Searching crystals that contain lithium for a given bulk modulus

Out of 11 crystals that contain lithium, we want the one with a bulk modulus of 49 GPa, give or take 4 GPa. Each candidate gets its own MACE-MPA-0 run in MACE.

Earlier calculations gave the mean nearest-neighbour distance for every candidate. The table lists them.

| candidate | structure | mean nearest-neighbour distance (Å) |
|---|---|---|
| RbLiTi4O8 | F-43m | 2.0637 |
| Na5Li2AgO4 | C2/m | 2.1397 |
| LiInAgPd | F-43m | 2.8121 |
| LiCrRu2 | Heusler | 2.5188 |
| Ca2LiTl | Heusler | 3.3480 |
| LiOsPb2O6 | Fm-3m | 2.1122 |
| NaLiMn2O4 | P2/m | 2.0494 |
| LiGaO2 | P4_12_12 | 1.8861 |
| Li2MgP | Pnma | 2.5406 |
| Li2ZnSiSe2S2 | C2 | 2.2874 |
| Li3Mg2 | C2/m | 2.9582 |

For crystals that contain lithium, a larger mean nearest-neighbour distance mostly goes with a lower bulk modulus. That is what earlier results show. So it guides our choice.

We start with Na5Li2AgO4. Its bulk modulus comes out at 40 GPa. Below target. Next is NaLiMn2O4, whose mean nearest-neighbour distance is smaller, at 2.0494 Å. We get 104 GPa. From the last two points, a straight line gives a mean nearest-neighbour distance of roughly 2.1270 Å. LiOsPb2O6 is closest among the rest, at 2.1122 Å. We get 76 GPa. So the search ends without a match. From what we have seen, and from the rule we used, the right crystal would have its mean nearest-neighbour distance between 2.1122 Å and 2.1397 Å. No remaining candidate has that. The closest was Na5Li2AgO4, with 40 GPa.